The search determines the strain along [010] under uniaxial stress at which the mean nearest-neighbour distance of ZnSiO3 (Imm2) reaches 1.838 Å to within 0.001 Å, using PBE calculations in VASP. Results are available solely for -3, -2, -1 and 0 %.

Initially, at 0 %, the value is 1.852 Å. With the current value too high, the search moves to -2 %, because stretching a crystal usually moves its atoms apart. This setting gives 1.843 Å.

A linear estimate places the target at about -3.1 %. The run at the nearest setting, -3 %, yields 1.838 Å. The target of 1.838 Å is thus met within the tolerance.